### Searching among crystals that contain calcium for a given minimum direct gap

Using LDA in GPAW 26.7.0, we calculate the minimum direct gap of one candidate after another from 11 crystals that contain calcium until one comes within 0.100 eV of 1.064 eV. The calculations use structures that had previously been relaxed with HSE06.

For each candidate we already know the mean atomic mass, as listed below.

| candidate | mean atomic mass (u) |
|---|---|
| Ba2Ca2BiSbS (I4mm) | 103 |
| Ca2PbO4 (I4/mmm) | 50 |
| CaAl2O4 (P2_1/m) | 23 |
| CaNbNO2 (P4mm) | 36 |
| SrCaO2 (R-3m) | 40 |
| Ca2ZrO4 (I4/mmm) | 34 |
| Ca2SnO4 (I4/mmm) | 38 |
| Ca4Bi2O (I4/mmm) | 85 |
| CaCu2GeSe2S2 (C2) | 58 |
| CaAu2SiS4 (I222) | 74 |
| Ca2HfO4 (I4/mmm) | 46 |

Earlier results for crystals that contain calcium show that those with a higher mean atomic mass mostly have a smaller minimum direct gap. This guides the choice of the next candidate.

The search begins with CaAl2O4, for which the calculation gives 5.035 eV.

Since the value exceeds the target, the next candidate should have a higher mean atomic mass. This is Ca4Bi2O, at 85 u, which yields 1.077 eV.

Since this agrees with 1.064 eV, the crystal sought has been found, after two runs.